### Choice of biaxial strain in the (110) plane for a required in-plane stress in BaTiO3 (P4mm)

We need the biaxial strain in the (110) plane that brings the in-plane stress of BaTiO3 (P4mm) to −3.34 GPa, within 0.60 GPa. Runs are made with PBEsol in GPAW. Runs are possible at -2, -1, +1 and +2 % only.

The first run is at +1 %. It gives 2.72 GPa. Current result: too high. From physics, more stretching needs more tensile stress. So the search moves to −2 %. Result: −6.35 GPa. A linear estimate puts the target near −1.0 %. The run at −1 %, the nearest available, gives −3.00 GPa. The target was −3.34 GPa. This result is within the tolerance, so the search stops.